The goal is to find, among 13 crystals that contain indium, a crystal whose band gap is 0.983 eV to within 0.080 eV. The band gap was computed with r2SCAN+D3(BJ) in GPAW, candidate by candidate. The crystal structures were relaxed beforehand with a different method, PBEsol. These are the candidates, along with their mean atomic mass, which is already known:

\begin{tabular}{lr}
\hline
candidate & mean atomic mass (u) \\
\hline
GaInP2 (Pmn2\_1) & 61.6 \\
AlInP2 (P-4m2) & 50.9 \\
NaInTe2 (R-3m) & 98.3 \\
Ga2In3N5 (Cm) & 55.4 \\
AlIn3O6 (Cm) & 46.7 \\
NaIn3 (Cu3Au type) & 91.9 \\
AlGa2In2As5 (Imm2) & 77.1 \\
InN (zinc blende) & 64.4 \\
In2AsN (Pmc2\_1) & 79.6 \\
AlGa3InAs5 (C2) & 72.6 \\
In2SbAs (R3m) & 106.6 \\
In4AsP3 (P-43m) & 78.4 \\
RbInH4 (I-4m2) & 34.1 \\
\hline
\end{tabular}

The earlier results for crystals that contain indium point to a trend: a higher mean atomic mass mostly goes along with a smaller band gap. That's what guides the choice here.

Starting with GaInP2, the calculated band gap is 1.547 eV.

Since the result is above the target, I picked a crystal with a higher mean atomic mass, AlGa3InAs5 with 72.6 u, and got 0.980 eV.

So the answer is AlGa3InAs5, with 0.980 eV (0.983 eV wanted), found after two runs.